## Matching a wanted effective hole mass among crystals that contain tellurium

Which of 10 crystals that contain tellurium has an effective hole mass of 1.30 mₑ, within 0.04 mₑ? To answer this, the candidates are calculated one at a time with rev-vdW-DF2 in VASP 6.6.1. The table below lists the band gap of each candidate. These values come from earlier calculations.

| candidate | band gap (eV) |
|---|---|
| WMo3Te4S4 (Pm) | 0.54 |
| Ge4TeSeS2 (Pmm2) | 0.32 |
| ZnSnTe2 (Pmn2_1) | 0.30 |
| FeTe2C2N2 (C2/m) | 0.66 |
| CuBiTeCl2 (Cmcm) | 1.20 |
| WMoTe4 (Cm) | 0.81 |
| Sc3SbTe4Se2 (Pm) | 0.52 |
| Mo2Te3Se (Pmm2) | 0.65 |
| MoTeSe (Pmmn) | 0.73 |
| Ge8TeSe4S3 (Pm) | 0.69 |

Earlier work on crystals that contain tellurium gives a rule. A larger band gap mostly means a larger effective hole mass. The search follows this rule.

The first candidate is ZnSnTe2. Its effective hole mass comes out as 0.40 mₑ.

This lies below the target. A crystal with a larger band gap is tried next: FeTe2C2N2, at 0.66 eV. The result is 2.06 mₑ.

A straight line through the last two results puts the target at a band gap of about 0.50 eV. Of the candidates left, Sc3SbTe4Se2 comes nearest, at 0.52 eV. It gives 0.68 mₑ.

On a straight line through the last two points, the target lies at a band gap of about 0.58 eV. WMo3Te4S4, with 0.54 eV, is nearest among those left. Its result is 1.29 mₑ.

That matches the target. No further crystal needs to be checked.